Which pressure gives Sr2HfRuO6 (P4/mmm) the lattice parameter c we want?

The task is to find the pressure at which Sr2HfRuO6 (P4/mmm) has a lattice parameter c of 8.091 Å, within 0.007 Å, using PBE calculations in VASP. The search is confined to 0, 2.5, 5 and 10 GPa, as these are the only settings at which runs can be made.

The first run, at 0 GPa, gives 8.134 Å.
The result so far is too high, and physics points the way: pressure usually shortens the lattice parameters. Moving accordingly to 5 GPa gives 8.055 Å.
By a linear estimate from the last two runs, the target lies near 2.7 GPa. The run at 2.5 GPa, the nearest setting available, gives 8.093 Å.
With that, the target of 8.091 Å is met within the tolerance after three runs.